## Finding the pressure that gives HgTe (zinc blende) a chosen elastic constant C12

For HgTe (zinc blende), I searched for the pressure that gives an elastic constant C12 of 59 GPa within 2 GPa, using calculations with PBEsol in Quantum ESPRESSO. I could only run the calculations at 0, 2, 4 and 8 GPa.

I began with a run at 0 GPa, which gave 37 GPa.

Since I had started at one end of the range and the result was too low, I could only move in one direction. I chose 4 GPa next, and it gave 58 GPa. Because this result is within the tolerance of the target, I did not need any further runs.